Task: find the biaxial strain in the (001) plane at which Zn2SeS (P-4m2) has a minimum direct gap of 1.13 eV, give or take 0.01 eV. Each run uses LDA (VWN) in FLEUR MaX-R8.1. Before these calculations, each crystal structure had been relaxed with PBE. Bear in mind that the runs are limited to 0, +1, +2 and +3 %.

We start at 0 %. The result is 1.23 eV.

Starting at an extreme setting gave a value that was too high. Only one direction is now open. The next run uses +1 % and returns 1.21 eV.

The change was in the right direction but too small. At +3 %, further along, we get 1.05 eV.

A straight line through the last two runs reaches the target at about +2.0 %. The nearest setting available is +2 %. It gives 1.13 eV.

This meets the target of 1.13 eV. We stop here.